In6TeS5 (single layer): setting the minimum direct gap through the choice of strain along a shortest lattice vector under uniaxial stress

I searched for the strain along a shortest lattice vector under uniaxial stress that gives In6TeS5 (single layer) a minimum direct gap of 1.986 eV, accepting a deviation of 0.005 eV. All runs used PBEsol with PySCF. The available settings are limited to -1.5, -0.75, 0, +0.75 and +1.5 %, so the answer has to be taken from among these.

At 0 %, the calculation gives 1.927 eV.

Because the result is too low and the trend is not yet known, I ran a second calculation at -1.5 %. The result was 2.001 eV.

The target lies between the results at -1.5 % and 0 %, so the next run was at -0.75 %, between the two. It gave 1.974 eV.

Between -1.5 % and -0.75 %, two adjacent settings, the result passes the target of 1.986 eV, but neither lies within the tolerance. The search therefore concludes without a match. The nearest result is that of -0.75 %, at 1.974 eV, and a straight line between the two results suggests the target would be reached at approximately -1.08 %.